Finding the share of Rb replaced by K that gives Rb3Au3Sb2 (R-3m) a wanted density

We want the density of Rb3Au3Sb2 (R-3m) to be 6.731 g/cm³, within 0.010 g/cm³, and vary the share of Rb replaced by K to get there. The calculations use r2SCAN+D3(BJ) in VASP. The available settings are 0, 33.3, 66.7 and 100 %. Runs at other values are not possible.

At 33.3 % the result is 6.805 g/cm³. The result lies above the target. To find the direction, a second point is calculated at 100 %. It gives 6.697 g/cm³. The linear estimate from the last two runs is about 79 %. The nearest setting that can be used is 66.7 %. It gives 6.752 g/cm³. No available setting meets the tolerance. The target 6.731 g/cm³ falls between the results of the neighbouring settings 66.7 % and 100 %. Of these, 66.7 % comes closest, at 6.752 g/cm³. Drawing a straight line between the two results, the target would be reached at about 79 %.